This search asks at which strain along [001] under uniaxial stress Mn2ZnAl (P4/mmm) reaches a Fermi velocity of 3.619 ×10⁵ m/s, within 0.008 ×10⁵ m/s. VASP with PBEsol supplies the values. The available runs use -1.6, -0.8, 0, +0.8 and +1.6 %, and nothing lies in between.

Starting at -1.6 %, we find 3.567 ×10⁵ m/s.

The search starts at the end of the available range, but the value there is too low. As a result, every remaining candidate lies on one side, and -0.8 % comes next. It yields 3.617 ×10⁵ m/s. The search ends here, since the result matches 3.619 ×10⁵ m/s within the tolerance.